### Finding a target minimum direct gap among crystals that contain strontium

This search goes through 13 crystals that contain strontium, calculating the minimum direct gap of each in turn with PBEsol in Quantum ESPRESSO, until one reaches 3.08 eV within 0.10 eV. From earlier calculations, each candidate has a known formation energy:

```
candidate             formation energy (eV/atom)
Sr3P2O8 (R-3m)                            -3.008
BaSrSnO4 (Cmc2_1)                         -2.424
BaSrI2F2 (P2_1/m)                         -2.926
SrAl2C2 (P-3m1)                           -0.133
SrO (NiAs type)                           -2.749
SrLi4Se2Br2 (P4/mmm)                      -1.486
Sr2HfPbO6 (I4/m)                          -2.597
Sr5As3H (P6_3/mcm)                        -1.089
SrCaTiPbO6 (I-4)                          -2.459
Sr2Ca2Sb2O (Imm2)                         -1.636
Sr2ScTaO6 (Amm2)                          -3.239
Sr2TiSnO6 (I4/m)                          -2.796
SrTiAl2O6 (P4/mmm)                        -2.713
```

Guiding the choice is a trend from earlier results for crystals that contain strontium: those with a higher formation energy mostly have a smaller minimum direct gap.

For BaSrI2F2, the first candidate, the minimum direct gap is 4.02 eV. That is too high, so a crystal with a higher formation energy is next: BaSrSnO4, whose formation energy is -2.424 eV/atom. It gives 2.84 eV. Linear estimate: a formation energy near -2.526 eV/atom. The closest remaining candidate is SrCaTiPbO6 at -2.459 eV/atom, which yields 1.80 eV. Contrary to the rule of thumb, SrCaTiPbO6 takes the result away from the target, showing that formation energy is not the whole story. Searching continues. Since the result falls short of the target, Sr2TiSnO6 follows, with a lower formation energy of -2.796 eV/atom, and yields 3.08 eV. With a result matching 3.08 eV, this crystal is the one looked for. It took four runs.